This search looks for the pressure that brings the minimum direct gap of SeS2 (C2) to 1.6 eV within 0.1 eV. All runs use revPBE+D3(BJ) in GPAW. These results rest on structures relaxed earlier with PBE+D3(BJ). At present, the calculations can be carried out at 0, 1, 2 and 4 GPa only.

A first run at 1 GPa comes out at 1.4 eV.

The result lies below the target. To find out which way to move, a second run is made at 4 GPa, giving 1.0 eV.

From the last two runs, a straight line puts the target at about −0.5 GPa. Closest to that is 0 GPa, with a result of 1.6 eV.

This lies within the tolerance, so the search ends here.